One candidate at a time, vdW-DF-cx calculations in SIESTA give the work function of 11 single layers, until one reaches 8.67 eV within 0.05 eV.

Values of the mean nearest-neighbour distance, known from earlier calculations, are available for every candidate:

| candidate | mean nearest-neighbour distance (Å) |
|---|---|
| TiSnS4 | 2.4793 |
| NiCuBr4 | 2.5344 |
| V2FeO6 | 1.9134 |
| HfMoSe4 | 2.6004 |
| CoSBr | 2.2864 |
| VMoSe4 | 2.5174 |
| CoNiBr4 | 2.5410 |
| In2Te3 | 2.9463 |
| FeNiBr4 | 2.5575 |
| VPt2Te6 | 2.7153 |
| AgSiF6 | 1.7769 |

In single layers, the work function is mostly smaller when the mean nearest-neighbour distance is larger, as earlier results show. The search uses this trend to pick candidates.

1. For HfMoSe4, the first candidate, the result is 5.75 eV.
2. The result is too low, so the next candidate has a smaller mean nearest-neighbour distance: AgSiF6, with 1.7769 Å. It gives 8.66 eV.

The result is close enough to the target, and the search stops at this crystal.